**Which of the crystals of four elements reaches the wanted maximum zone-centre phonon frequency without LO shift**

This search goes through 9 crystals of four elements to find a maximum zone-centre phonon frequency without LO shift of 751.57 cm⁻¹, within 20.00 cm⁻¹. One candidate is calculated at a time, using SevenNet-0+D3(BJ) in SevenNet 0.13.0.

Previous calculations provide the volume per atom for all candidates:

| candidate | structure | volume per atom (Å³) |
|---|---|---|
| Ti2IBrN2 | Pmm2 | 19.03 |
| In8TeSe4S3 | P3m1 | 28.92 |
| Ru2SnSeS2 | Pc | 17.36 |
| AlGa2InO6 | P-3m1 | 10.79 |
| HfTi2SiO8 | C2/m | 10.25 |
| ZrHf2SnS8 | I-42m | 20.20 |
| KLiBi2O6 | R3 | 13.85 |
| ZrTa2CdO8 | Cm | 13.13 |
| NaLaTi2O6 | Amm2 | 11.73 |

In crystals of four elements, as earlier results show, the maximum zone-centre phonon frequency without LO shift mostly falls as the volume per atom rises: a larger volume per atom goes with a lower maximum zone-centre phonon frequency without LO shift. This guides the search. The first candidate is HfTi2SiO8. Its maximum zone-centre phonon frequency without LO shift comes out as 807.66 cm⁻¹. The result is above the target. A crystal with a larger volume per atom is next, NaLaTi2O6 at 11.73 Å³, and it gives 752.06 cm⁻¹. This is the crystal the search was aiming for.